**Looking among crystals that contain platinum for a given transverse speed of sound**

Among 8 crystals that contain platinum, we look for one with a transverse speed of sound of 2.503 km/s, to within 0.050 km/s. Each candidate is calculated in turn with PET-OMat-S, using UPET. From earlier calculations we already know the volume per atom of every candidate. They are collected here.

```
candidate          volume per atom (Å³)
FeNi6Pt (Cmcm)                    11.59
FeCoPt2 (Pmm2)                    13.35
PdPtSi2 (Pmc2_1)                  15.21
ZrPtGe2 (Pmc2_1)                  18.35
AgPt (R-3m)                       16.39
Al3PtRu2 (Cmmm)                   13.77
Co9Ni2Pt (P4/mmm)                 11.28
Fe2NiPt (I4/mmm)                  11.79
```

In earlier results for crystals that contain platinum, the volume per atom and the transverse speed of sound mostly move in opposite directions: a larger volume per atom tends to come with a lower transverse speed of sound. This informs which candidate we take.

First we calculate ZrPtGe2 and obtain 1.914 km/s.

The result falls short of the target. Next comes PdPtSi2, with a smaller volume per atom of 15.21 Å³, and it gives 2.500 km/s.

So this is the crystal in question, and no further candidates need to be checked.